## Finding the right share of Te replaced by Se for a target mean nearest-neighbour distance of GeSnTe2 (Pm)

At what share of Te replaced by Se is the mean nearest-neighbour distance of GeSnTe2 (Pm) equal to 2.7255 Å, within 0.0030 Å? We settle this with PBE calculations in GPAW. Only the settings 0, 25, 50, 75 and 100 % can actually be computed here.

Our first calculation is at 100 %, and it gives 2.7193 Å.

We started at the edge of the range and landed too low. From here the search can only go one way, so we try 75 %. This gives 2.7352 Å. No setting works here. The settings 75 % and 100 % are neighbours, and the target 2.7255 Å falls between their results without either being close enough. The best we can do is 100 %, at 2.7193 Å. Interpolating linearly, the target would be hit at about 90 %.